# Search over pressure for a chosen density of Nb3Sn (Pm-3n)

Target: a density of 9.44 g/cm³ for Nb3Sn (Pm-3n), within 0.03 g/cm³. Setting varied: pressure. Each run is calculated with PBEsol in VASP. Runs are available only at the following settings: 0, 3, 6 and 9 GPa.

The first run, at 0 GPa, gives 9.09 g/cm³. It is known that pressure raises the density. As the value so far is too low, 6 GPa is the appropriate next setting. It yields 9.39 g/cm³. The last step was in the right direction but short of the target. The run at 9 GPa yields 9.52 g/cm³. Between 6 GPa and 9 GPa the result passes the target of 9.44 g/cm³, but both values stay outside the tolerance and no further setting is available. The best result is 9.39 g/cm³, at 6 GPa. A straight line through the two results reaches the target at about 7.2 GPa.